What biaxial strain in the (100) plane brings WMo7 (P2/m) to the wanted density

At which biaxial strain in the (100) plane does the density of WMo7 (P2/m) reach 11.48 g/cm³, within 0.03 g/cm³? Calculations with EAM in LAMMPS 22 Jul 2025 answer this. We are restricted to runs at -2.4, -1.2, 0, +1.2 and +2.4 %.

At 0 %, the first calculation gives 11.32 g/cm³. It is known that stretching a crystal usually lowers its density. Since the value so far is too low, this points the search toward −1.2 %, and that setting gives 11.46 g/cm³. The search is therefore complete after two runs, with the result within the tolerance.